Find, with PBEsol in VASP, the share of Pt replaced by Pd that gives CrPt3 (Cu3Au type) a mean nearest-neighbour distance of 2.717 Å within 0.001 Å. Runs can be made at 0, 33.3, 50, 83.3 and 100 % only.

Start at 33.3 %, which gives 2.721 Å. Too high, and one run shows no direction, so a second run follows at 0 %: 2.730 Å. The last two runs, joined by a straight line, point to about 48 %. At 50 %, the closest available, the result is 2.717 Å. The result is close enough to 2.717 Å, so the search is complete after three runs.

The table below gathers these runs in sequence.

```
share replaced (%)  mean nearest-neighbour distance (Å)
33.3                                              2.721
0                                                 2.730
50                                                2.717
```